### Dependence of the volume per atom of InHO2 (Pmn2_1) on biaxial strain in the (001) plane

This section locates, by r2SCAN+D4 calculations in VASP, the biaxial strain in the (001) plane for which the volume per atom of InHO2 (Pmn2_1) equals 9.83 Å³ within 0.02 Å³. Calculations are available only at -3.6, -2.4, -1.2 and 0 %.

A first run at 0 % returns 9.97 Å³.

It is known that stretching a crystal usually gives it more volume. As the result was too high, the search moved to -2.4 % and obtained 9.69 Å³.

A straight line through the last two runs reaches the target at about -1.2 %. The nearest available setting, -1.2 %, gives 9.83 Å³.

With this, the search for 9.83 Å³ is complete after three runs.

For reference, the table gives all runs in the sequence in which they were performed.

```
strain (%),volume per atom (Å³)
0,9.97
-2.4,9.69
-1.2,9.83
```